Question: which of the 13 crystals that contain oxygen has an effective hole mass of 1.904 mₑ, within 0.080 mₑ? The effective hole mass is calculated with optB88-vdW in VASP 6.6.1, one candidate at a time. Structural relaxation was done separately, with PBEsol.

For each candidate, the band gap is already available from earlier calculations:

| candidate | structure | band gap (eV) |
|---|---|---|
| Ce2SnO6 | P-3m1 | 1.486 |
| Hf3SiO8 | C2/m | 2.795 |
| SiGe3O8 | C2/m | 2.198 |
| NbBiO4 | Cmmm | 1.412 |
| Ti3SiO8 | C2/m | 1.493 |
| Ba3Ti2PbO9 | Cmmm | 1.469 |
| Zr2HfSnO8 | P-1 | 2.699 |
| ZrHfTiGeO8 | Pm | 1.931 |
| LaNbSn2O6 | Fm-3m | 1.255 |
| SiSn3O8 | C2/m | 1.464 |
| SiCO4 | C222_1 | 6.472 |
| Hf2TiO6 | P-3m1 | 1.858 |
| Li4TaNb2BiO12 | R3 | 1.990 |

For crystals that contain oxygen, earlier results indicate that band gap and effective hole mass mostly rise together: a larger band gap usually means a larger effective hole mass. The next candidate is picked on this basis.

First, Ba3Ti2PbO9. Result: 1.339 mₑ. Too low, so a crystal with a larger band gap is next: Zr2HfSnO8, with band gap 2.699 eV. It gives 1.869 mₑ. This meets the target of 1.904 mₑ, so the search ends with this crystal.